Calculations with PBEsol in the unnamed plane-wave code are used to find which of 10 crystals of space group Cc has a minimum direct gap of 1.43 eV to within 0.09 eV, treating one candidate at a time.

The following table gives, for each candidate, the formation energy taken from earlier calculations.

```
candidate  formation energy (eV/atom)
Al2TeSeS                      -0.7760
Ca2MgS3                       -1.7235
SiSnN2O                       -0.9808
AgHgAsS3                      -0.1617
Ca2MgSe3                      -1.5414
MgCd2Se3                      -0.7818
SiGeN2O                       -1.1748
SiGe5P8                        0.1155
In2S3                         -0.5662
AgHgAsO3                      -0.6206
```

Earlier results for crystals of space group Cc show that those with a higher formation energy mostly have a smaller minimum direct gap. This guides the choice of candidates.

The first crystal taken up is AgHgAsO3, and its minimum direct gap is found to be 1.69 eV. The result lies above the target. Moving to a higher formation energy, the next candidate is In2S3 (-0.5662 eV/atom), which gives 1.53 eV. Since the value exceeds the target, the next candidate should have a higher formation energy. The calculation for AgHgAsS3, whose formation energy is -0.1617 eV/atom, gives 1.17 eV. After three runs, the search ends without a crystal at the target of 1.43 eV. The results obtained and the search rule place the expected formation energy between -0.5662 eV/atom and -0.1617 eV/atom, but no candidate that remains untested lies in that range. The nearest value was recorded for In2S3, at 1.53 eV.